The question here is which of 10 crystals that contain calcium has a mean nearest-neighbour distance of 4.0595 Å, within 0.0300 Å. We calculate the mean nearest-neighbour distance one candidate at a time, with SevenNet-0 in SevenNet. To guide the choice, here is the known mean atomic mass of each candidate.

```json
[
  {"candidate": "CaZn2O3 (I4/mmm)", "mean atomic mass (u)": 36.5},
  {"candidate": "SrCaGe2O6 (P4/mmm)", "mean atomic mass (u)": 36.9},
  {"candidate": "CaMgNi4O8 (I-4)", "mean atomic mass (u)": 30.5},
  {"candidate": "CaSc2CO2 (I4/mmm)", "mean atomic mass (u)": 29.0},
  {"candidate": "CaPd2As2 (I4/mmm)", "mean atomic mass (u)": 80.6},
  {"candidate": "CaSnO3 (R-3)", "mean atomic mass (u)": 41.4},
  {"candidate": "BaCa (CsCl type)", "mean atomic mass (u)": 88.7},
  {"candidate": "Ba2CaTi3O9 (P-3m1)", "mean atomic mass (u)": 40.2},
  {"candidate": "CaHfO3 (P6_3/mmc)", "mean atomic mass (u)": 53.3},
  {"candidate": "CaO2 (I4/mmm)", "mean atomic mass (u)": 24.0}
]
```

Among crystals that contain calcium, a higher mean atomic mass has mostly gone with a larger mean nearest-neighbour distance in earlier results, and the search uses this to choose candidates. We start with SrCaGe2O6, which gives 2.0629 Å. That is too low, so we move to a crystal with a higher mean atomic mass: BaCa, at 88.7 u. It gives 4.0715 Å. That matches 4.0595 Å within the tolerance, so this crystal is the one, found after two runs.